Finding the biaxial strain in the (001) plane that gives Ti2ZnPd (P4/mmm) a chosen Fermi velocity

This section looks for the biaxial strain in the (001) plane at which Ti2ZnPd (P4/mmm) has a Fermi velocity of 2.43 ×10⁵ m/s. A deviation of 0.03 ×10⁵ m/s is allowed. The calculations use PBE in FLEUR MaX-R8.1. A relaxation with PBEsol was done first. The calculations here use the resulting structures. The calculations can only be done at -3, -2, -1 and 0 %.

At 0 %, the first run gives 2.72 ×10⁵ m/s. A value above the target at the end of the range leaves only one direction open. The run with -2 % comes next and gives 2.51 ×10⁵ m/s. A linear estimate from the last two runs puts the target near -2.8 %. The closest setting I can use is -3 %. The result there is 2.38 ×10⁵ m/s. Between -3 % and -2 % there is no further setting. The target of 2.43 ×10⁵ m/s lies between their two results. Still, both are outside the tolerance. Of the two, -3 % comes closest with 2.38 ×10⁵ m/s. A linear estimate gives about -2.6 % for the target.